# Searching nickel-doped crystals that contain oxygen for a target change in volume per atom

Task: among 9 nickel-doped crystals that contain oxygen, find one whose change in volume per atom is -0.82 %, within 0.09 %. Candidates are computed one after another. We use PBEsol in Quantum ESPRESSO.

The distance to the site's neighbours of every candidate is known from earlier calculations. It is shown below.

| candidate | crystal structure | defect | mean distance to neighbours (Å) |
|---|---|---|---|
| Cu2O | Pn-3m | Ni-doped, cell of 24 atoms | 1.819 |
| ZnO | zinc blende | Ni-doped, cell of 54 atoms | 1.940 |
| MgZn3O4 | I-42m | Ni-doped, cell of 32 atoms | 1.946 |
| MgZnO2 | R3m | Ni-doped, cell of 32 atoms | 1.952 |
| SrTiO3 | cubic perovskite | Ni-doped, cell of 40 atoms | 1.893 |
| K3Ta3B2O12 | P-62m | Ni-doped, cell of 40 atoms | 1.730 |
| Rh2O3 | R-3c | Ni-doped, cell of 40 atoms | 2.015 |
| Ba2HfPbO6 | P4/mmm | Ni-doped, cell of 40 atoms | 1.955 |
| ZrO2 | P2_1/c | Ni-doped, cell of 24 atoms | 2.082 |

Among nickel-doped crystals that contain oxygen, a larger distance to the site's neighbours mostly goes with a smaller change in volume per atom. Earlier results show this. We use it to pick the next candidate.

1. The first calculation is for Ni-doped ZnO. It yields -0.12 %.
2. The result lies above the target. So we move to a larger distance to the site's neighbours. Ni-doped Rh2O3, with 2.015 Å, gives -0.81 %.

-0.81 % is close enough to -0.82 %. So Ni-doped Rh2O3 is the answer, found after two runs.